What pressure gives Ti2SnPb3O9 (Cmmm) the wanted lattice parameter b

I search for the pressure that gives Ti2SnPb3O9 (Cmmm) a lattice parameter b of 16.956 Å (tolerance 0.008 Å), calculating with PET-OMat-S in UPET. Runs are possible at 0, 1.5, 3 and 4.5 GPa only, so I have to work with those points.

Starting point: 0 GPa, giving 17.062 Å.
The value so far is too high. Since pressure usually shortens the lattice parameters, I moved to 1.5 GPa, which gives 17.006 Å.
The linear estimate from the last two runs is about 2.8 GPa. Nearest setting available: 3 GPa. Result: 16.954 Å.
Close enough to 16.956 Å. I stop the search after three runs.